There are 11 crystals of space group Pnma to choose from. We want one with a volume per atom of 13.475 Å³, give or take 0.800 Å³. We calculate one candidate at a time with rVV10 in the unnamed code.

The table below gives the known mean atomic mass of every candidate.

```json
[
  {"candidate": "Ga2Se3", "mean atomic mass (u)": 75},
  {"candidate": "H4CSN2", "mean atomic mass (u)": 10},
  {"candidate": "WS2", "mean atomic mass (u)": 83},
  {"candidate": "BiTeBr", "mean atomic mass (u)": 139},
  {"candidate": "Sb2Se3", "mean atomic mass (u)": 96},
  {"candidate": "SnO", "mean atomic mass (u)": 67},
  {"candidate": "MoTeSe", "mean atomic mass (u)": 101},
  {"candidate": "SnS", "mean atomic mass (u)": 75},
  {"candidate": "SnSe", "mean atomic mass (u)": 99},
  {"candidate": "SnTe", "mean atomic mass (u)": 123},
  {"candidate": "MoO3", "mean atomic mass (u)": 36}
]
```

For crystals of space group Pnma, earlier results show that the mean atomic mass and the volume per atom mostly rise together. So a higher mean atomic mass points to a larger volume per atom. I chose candidates with this in mind.

The search begins with MoTeSe. Its volume per atom is 24.283 Å³.

The result is above the target. The next candidate should have a lower mean atomic mass. We choose MoO3, at 36 u. It gives 12.924 Å³.

It meets the target within the tolerance. The search needed two runs to find this crystal.